The question is which biaxial strain in the (001) plane gives AlIn2Sb3 (I-4m2) a mean nearest-neighbour distance of 2.7914 Å, allowing a deviation of 0.0007 Å. I answer it with UPET 0.3.1, at the PET-OMat-S level. I can only run calculations at the following settings: -0.5, 0, +0.5 and +1 %.

At −0.5 % the result is 2.7872 Å. I next try 0 %, because the current value is too low and stretching a crystal usually moves its atoms apart. The run gives 2.7916 Å. With this value inside the tolerance, the search is complete after two runs. The runs, interpolated, place the exact value 2.7914 Å near −0.023 %.